Among 12 crystals of four elements, one with a volume per atom of 13.386 Å³, within 0.500 Å³, is sought. The volume per atom is obtained with LDA in SIESTA 5.4.2, one candidate per run.

The candidates and their known mean atomic mass are as follows.

```
candidate            mean atomic mass (u)
TaW3SeS7 (P3m1)                        86
ScSnSe2I (I-4m2)                       90
Ti2Mo2CN (I-4m2)                       52
AlGa2SbP2 (P3m1)                       58
Sr2ZrHfO6 (P4/mbm)                     54
Sc3Al2InN6 (P3m1)                      32
CuAgAuSn (F-43m)                      122
AuMo2SbO8 (P2)                         53
InCuPI (I2_12_12_1)                    84
MgHgPd2O4 (C2/m)                       63
TaPb2BiO6 (Fm-3m)                      90
GaAu2BiO4 (P-3m1)                      92
```

The choice is guided by earlier results for crystals of four elements: a larger volume per atom is mostly found where the mean atomic mass is higher.

The search starts with InCuPI, which gives 25.804 Å³. The value exceeds the target, so the search moves to a lower mean atomic mass. Ti2Mo2CN, at 52 u, gives 12.173 Å³. Joining the two most recent results by a straight line indicates a mean atomic mass of about 55 u. Among those left, Sr2ZrHfO6 (54 u) lies nearest and gives 13.210 Å³. The value falls inside the tolerance. This is the crystal the search was for.